Search over strain along [001] under uniaxial stress for a target volume per atom of MnSe2O6 (P2_1/c)

For MnSe2O6 (P2_1/c), the question was at which strain along [001] under uniaxial stress its volume per atom would equal 13.739 Å³, within 0.009 Å³. It was answered with PBEsol calculations run in VASP 6.6.1. No runs were possible at settings other than -1.5, 0, +1.5 and +3 %.

The first run, at 0 %, gave 13.617 Å³.
The value so far was too low. Since stretching a crystal usually gives it more volume, the next run used +3 %, which gave 13.737 Å³.
This met the target within the tolerance. In all, two runs were made.